The task was to find which of 10 crystals of space group C2/m had a band gap of 2.892 eV, within 0.100 eV. The band gap was calculated with LDA in the unnamed code for one candidate at a time. Earlier calculations had given the mean nearest-neighbour distance for every candidate. The values were as follows.

```
candidate      mean nearest-neighbour distance (Å)
CsRb4                                         4.64
Ga4Hg11P4Cl16                                 2.26
LaScO3                                        2.09
GeSn3Se2S6                                    2.50
CoGe                                          2.34
Ca2HfSnO6                                     2.09
Ir5Ru                                         2.68
Ga2O3                                         1.85
TiO2                                          1.84
ZrSiGe2S8                                     2.32
```

We used a trend seen in earlier results for crystals of space group C2/m: a larger mean nearest-neighbour distance mostly went with a smaller band gap.

We started with ZrSiGe2S8, which gave 0.000 eV. That was too low, so a crystal with a smaller mean nearest-neighbour distance came next: TiO2, whose mean nearest-neighbour distance was 1.84 Å. It gave 2.838 eV. With this result close enough to 2.892 eV, the search among the crystals was complete.